The question considered here is which of 10 point defects in crystals that contain antimony has a change in volume per atom of −0.994 %, within 0.090 %. The change in volume per atom is calculated for one candidate at a time with SevenNet-l3i5+D3(BJ) in SevenNet.

The distance to the site's neighbours of each candidate, known from earlier calculations, is listed in the table below.

```
candidate    crystal structure                      defect  mean distance to neighbours (Å)
GaIn7Sb7As                  Cm  Se-doped, cell of 32 atoms                             2.79
Sn2Sb2Te5                   Cm  Bi-doped, cell of 36 atoms                             3.20
BiSbTe2Se                  R3m                    14.3% Sn                             3.09
In6SbAs5                    Pm                    16.7% Cd                             2.63
SbAs5Te7Se2               P3m1  Cl-doped, cell of 45 atoms                             2.85
Sb4AsPS4                    Cm  Te-doped, cell of 30 atoms                             2.94
InSb                  wurtzite                    5.56% Te                             2.94
Sb4Se3SI4                   Pm   P-doped, cell of 24 atoms                             2.61
BiSb3Te3Se3                R3m  Br-doped, cell of 30 atoms                             3.14
Ag3SbS3                    R3c  Bi-doped, cell of 28 atoms                             2.63
```

Within point defects in crystals that contain antimony, earlier calculations show that a larger change in volume per atom mostly accompanies a larger distance to the site's neighbours. Candidates are chosen with this in mind.

BiSbTe2Se with 14.3% Sn is calculated first and gives −0.043 %. Since the value is too high, Te-doped Sb4AsPS4 is calculated next, its distance to the site's neighbours (2.94 Å) being smaller. The result is 2.284 %. The calculation for Te-doped Sb4AsPS4 does not follow the rule of thumb, as the result moves away from the target. Other factors besides the distance to the site's neighbours are evidently involved, and further candidates are considered. As the result exceeds the target, the next candidate should have a smaller distance to the site's neighbours. P-doped Sb4Se3SI4, with 2.61 Å, gives −1.385 %. Being too low, this result points to a crystal with a larger distance to the site's neighbours. The choice falls on In6SbAs5 with 16.7% Cd (2.63 Å), which yields −0.984 %. Since this result is within the tolerance, the crystal in question is the one looked for.